The task is to find the pressure at which WMoSe4 (P-3m1) has a band gap of 0.82 eV, to within 0.01 eV. The answer is sought through LDA calculations in Quantum ESPRESSO 7.5. The calculations start from structures relaxed beforehand with rev-vdW-DF2. The available runs are limited to the settings 0, 1.5, 3 and 6 GPa.

Starting at 1.5 GPa, one obtains 0.72 eV.

This is too low, and a single run cannot show which way to move, so a second run is made at 0 GPa. It gives 0.81 eV.

This falls within the tolerance of the target, so the search ends.